Using PBEsol in VASP, we determine at which biaxial strain in the (0001) plane the mean nearest-neighbour distance of NbMoN2 (P-6m2) comes to 2.158 Å, within 0.002 Å. The runs were limited to -2, -1, 0, +1 and +2 %, and any answer has to be chosen from among these settings.

We begin at +1 %, where the calculation gives 2.173 Å. The value so far is too high. Since stretching a crystal usually moves its atoms apart, the next setting to try is 0 %, which gives 2.165 Å. The last two results, joined by a straight line, reach the target at about -0.9 %. Taking the nearest available setting, -1 %, gives 2.157 Å. That result is close enough to the target of 2.158 Å, and no further runs are needed.

The following table gathers the runs from the text above, kept in the order in which they were done.

| strain (%) | mean nearest-neighbour distance (Å) |
|---|---|
| 1 | 2.173 |
| 0 | 2.165 |
| -1 | 2.157 |